For MgTi2O5 (Cmcm), the share of Ti replaced by Sn is varied until the volume per atom reaches 12.786 Å³ within 0.070 Å³. Each run is a rigid-ion Morse calculation in LAMMPS 22 Jul 2025. The data set covers 0, 25, 50, 75 and 100 % and no intermediate settings.

The search opens with a run at 0 %, which gives 11.648 Å³. Starting from an end of the range produced a value that was too low, so all remaining candidates lie on one side. Next in line is 50 %, with a result of 12.287 Å³. The last two runs, joined by a straight line, point to about 89 %. The nearest setting available is 100 %, and it gives 12.986 Å³. A straight line through the last two runs reaches the target at about 86 %. The nearest available setting is 75 %, which gives 12.641 Å³. The search ends without a match. Results for the neighbouring settings 75 % and 100 % enclose the target of 12.786 Å³, yet both fall outside the tolerance. Of the two, 75 % comes closest, at 12.641 Å³. Linear interpolation places the target at about 86 %.